Finding the share of Zn replaced by Mg that gives Zn2SiGeN4 (P2_1) a chosen lattice parameter b

This search asks which share of Zn replaced by Mg gives Zn2SiGeN4 (P2_1) a lattice parameter b of 5.077 Å, with a tolerance of 0.002 Å. The answer comes from a series of calculations with PBEsol in VASP. Only 0, 25, 50, 75 and 100 % are available as settings for the runs, and any answer must be chosen from among them.

To get started, we calculate at 0 % and obtain 5.102 Å.

Since the first run sat at the edge of the available settings and its value was too high, all remaining candidates lie on one side. Of these, 50 % comes next, and it gives 5.092 Å.

The value moved toward the target without reaching it, so we take a further step to 75 %. The result is 5.083 Å.

The last two runs define a straight line that crosses the target at around 92 %. At 100 %, the closest setting to that, the result is 5.074 Å.

No setting hits the target 5.077 Å within the tolerance. It lies between the results for 75 % and 100 %, two neighbouring settings, and 100 % is the nearer of them, with 5.074 Å. A straight line between those two results would meet the target at about 92 %.